Sought is the one among 14 crystals of space group I4/mmm whose density equals 14.27 g/cm³ within 0.50 g/cm³. Each candidate is calculated in turn with r2SCAN using the unnamed code.

The mean atomic mass, already known, is listed for each candidate below.

| candidate | mean atomic mass (u) |
|---|---|
| Ca | 40.1 |
| Ti2Ag | 67.9 |
| SrMg2O3 | 30.7 |
| ScH | 23.0 |
| TiPt8 | 178.7 |
| EuAl4 | 52.0 |
| Cl | 35.5 |
| Na | 23.0 |
| TiAl3 | 32.2 |
| Ru | 101.1 |
| Hf2N | 123.7 |
| Ti | 47.9 |
| Rh | 102.9 |
| ScAl3 | 31.5 |

Among crystals of space group I4/mmm, a higher mean atomic mass has mostly gone with a higher density in earlier results, and the search uses this as a guide.

1. For ScAl3, the first candidate, the result is 2.98 g/cm³.
2. For Hf2N, chosen for its higher mean atomic mass of 123.7 u after a result that was too low, the calculation gives 13.94 g/cm³.

The target of 14.27 g/cm³ is met within the tolerance by this crystal, and no further candidates are needed.